**Dependence of the volume per atom of CrMoN2 (Cm) on the biaxial strain in the (100) plane**

The aim is to find the biaxial strain in the (100) plane at which the volume per atom of CrMoN2 (Cm) reaches 8.806 Å³, within 0.020 Å³. Calculations with PBEsol in VASP are used to answer this. Calculations are available only at the settings -1.2, 0, +1.2 and +2.4 %.

The first run, at +2.4 %, gives 9.199 Å³. The value so far is too high. Since stretching a crystal usually gives it more volume, the next run used 0 %, which gave 8.915 Å³. A straight line fitted to the previous two runs crosses the target at about -0.9 %. The next calculation uses the closest available setting, -1.2 %, and yields 8.810 Å³. The run at -1.2 % gives 8.810 Å³, which is close enough to 8.806 Å³. The search ends after three runs.